# How to search crystals of two elements for a target density

Which of these 12 crystals of two elements has a density of 3.3 g/cm³, to within 0.5 g/cm³? To find out, we calculate the density for one candidate at a time, using PBE in VASP.

The following table gives the mean atomic mass of each candidate. These values are known before the search begins.

```
candidate  structure  mean atomic mass (u)
HfN        CsCl type                    96
Mg3H2          Pm-3m                    15
BaSi4         P4/mmm                    50
PdPt2         I4/mmm                   166
Ba3Mo          Fm-3m                   127
NiGe            Cmmm                    66
InH           P4/mmm                    58
Ba2Mo         P6/mmm                   124
Al2W3           R-3m                   121
GeSe2       fluorite                    77
CaF2        fluorite                    26
Mg2C            Fmmm                    20
```

Earlier calculations on crystals of two elements show a trend that guides our choice: crystals of this kind with a higher mean atomic mass mostly have a higher density.

The first candidate is Ba3Mo. Its density comes out as 5.6 g/cm³. The result is above the target. Moving to a lower mean atomic mass leads to HfN, whose mean atomic mass is 96 u. The calculation gives 14.3 g/cm³. The result for HfN moved away from the target, against the rule of thumb. So the mean atomic mass is not all that matters here. We continue the search. Since the value exceeds the target, the next candidate should have a lower mean atomic mass. The calculation for Mg3H2, whose mean atomic mass is 15 u, gives 1.5 g/cm³. A straight line through the last two results puts the target at a mean atomic mass of about 26 u. Of the candidates left, CaF2 comes nearest, with 26 u, and it gives 3.1 g/cm³. This falls within the tolerance, so the search is complete after four runs, and this crystal is our answer.